This search looked for a crystal among 11 crystals of space group R3 with a density of states near the Fermi level of 0.435 states/eV per atom, within 0.010 states/eV per atom. The density of states near the Fermi level was computed one candidate at a time, with LDA in GPAW 26.7.0. Before these calculations, all structures had been relaxed with PBE. The following table lists the candidates with their mean atomic mass, which did not need to be calculated.

```
candidate   mean atomic mass (u)
Si7Ge                         34
Ga4Ni3Pt                      81
Co3PtSi3Ge                    66
Co3NiSi4                      43
LaTiBi2O6                     70
Sc2TaNbSe6                    84
LaRuBi2O6                     75
Ni4Si3Ge                      49
Na2Sb2S3O3                    43
CdCuGe2O6                     42
Co3PdSi3Ge                    55
```

For crystals of space group R3, earlier results had shown that a higher mean atomic mass mostly went with a higher density of states near the Fermi level. The next candidate was chosen with this in mind.

I started with Co3NiSi4, which gave 0.399 states/eV per atom.

Since the result was below the target, I moved to a higher mean atomic mass and took Ni4Si3Ge (49 u). This gave 0.356 states/eV per atom.

With Ni4Si3Ge, the value moved away from the target instead of toward it. This showed that the mean atomic mass alone did not decide the result, and the search was continued. To bring the value up, a candidate with a higher mean atomic mass was needed. The choice was Co3PdSi3Ge, at 55 u, and its result was 0.442 states/eV per atom.

This crystal was therefore the one sought, found after three runs.